### The elastic constant C44 of crystals that contain oxygen and the search for a match

Which of 13 crystals that contain oxygen comes to an elastic constant C44 of 17.20 GPa, within 3.00 GPa, is found by calculating the candidates one after another with PBEsol in VASP 6.6.1.

The starting point is the formation energy of each candidate, which earlier calculations have already supplied:

\begin{tabular}{lrr}
\hline
candidate & structure & formation energy (eV/atom) \\
\hline
CdBi2O6 & P-31m & -0.92 \\
Sr2YFeO6 & Fm-3m & -2.57 \\
Ta2ZnO6 & P4\_2/mnm & -2.61 \\
NaHgAs3O6 & R3 & -1.13 \\
MgSnB2O6 & R-3 & -2.40 \\
LuCuO3 & cubic perovskite & -1.80 \\
MgSiO3 & R-3c & -2.63 \\
MgZn2Cd3O6 & P31m & -1.41 \\
Cu3AgO2 & R-3m & -0.35 \\
Ba3ZnP2O & P4/mmm & -1.25 \\
NaLaTi2O6 & P4/mmm & -3.17 \\
InPO4 & P3\_121 & -2.03 \\
YGaCu2O4 & P-3m1 & -1.81 \\
\hline
\end{tabular}

For crystals that contain oxygen, earlier results suggest a useful rule: where the formation energy is higher, the elastic constant C44 is mostly lower. This helps decide which candidate to try.

For NaHgAs3O6, tried first, the elastic constant C44 is 3.18 GPa. Since the value falls short, the search moves to MgZn2Cd3O6, whose formation energy of −1.41 eV/atom is lower. It gives 19.62 GPa. The target of 17.20 GPa has now been reached closely enough, and this crystal ends the search after two runs.